At which biaxial strain in the (010) plane does the mean nearest-neighbour distance of NbMo3C2N2 (Pm) come to 2.192 Å, within 0.001 Å? This is answered with calculations using BLYP in SIESTA. At settings other than -2.4, -1.6, -0.8 and 0 %, no runs could be done.

A first run at 0 % results in 2.222 Å. Up to this point the value was too high. It is known that stretching a crystal usually moves its atoms apart, so the search moved to -1.6 % and obtained 2.201 Å. A linear estimate based on the last two runs points to about -2.29 %. We therefore run at -2.4 %, the closest available setting, and obtain 2.192 Å. This meets the target within the tolerance, which ended the search.